The task is to find, among 15 crystals of two elements, one with a Fermi velocity of 5.5 ×10⁵ m/s ± 0.3 ×10⁵ m/s. The candidates are calculated one after another with LDA in GPAW 26.7.0. All calculations used structures previously relaxed with PBEsol.

For all candidates the mean atomic mass is known in advance:

```json
[
  {"candidate": "NbCu (R-3m)", "mean atomic mass (u)": 78},
  {"candidate": "TiNi (CsCl type)", "mean atomic mass (u)": 53},
  {"candidate": "InSb (P4/mmm)", "mean atomic mass (u)": 118},
  {"candidate": "Ta2Ni (antifluorite)", "mean atomic mass (u)": 140},
  {"candidate": "InBi (CsCl type)", "mean atomic mass (u)": 162},
  {"candidate": "NbC (rock salt)", "mean atomic mass (u)": 52},
  {"candidate": "Ti2Ag (I4/mmm)", "mean atomic mass (u)": 68},
  {"candidate": "CrSe (NiAs type)", "mean atomic mass (u)": 65},
  {"candidate": "AuPt (WC type)", "mean atomic mass (u)": 196},
  {"candidate": "ZrHf (WC type)", "mean atomic mass (u)": 135},
  {"candidate": "Cu3Pt (C2/m)", "mean atomic mass (u)": 96},
  {"candidate": "Co3Cu (P-6m2)", "mean atomic mass (u)": 60},
  {"candidate": "MnNi (CsCl type)", "mean atomic mass (u)": 57},
  {"candidate": "Fe2N (P-3m1)", "mean atomic mass (u)": 42},
  {"candidate": "CuHg3 (Fm-3m)", "mean atomic mass (u)": 166}
]
```

Among crystals of two elements, earlier results show a common trend: the higher the mean atomic mass, the higher the Fermi velocity, in most cases. This trend directs the search.

The calculation for Cu3Pt, the first candidate, gives a Fermi velocity of 6.8 ×10⁵ m/s. The value is too high. Moving to a lower mean atomic mass, we calculate NbCu, whose mean atomic mass is 78 u, and obtain 5.4 ×10⁵ m/s. Since this value is within the tolerance of the target, the crystal is the one sought, found after two runs.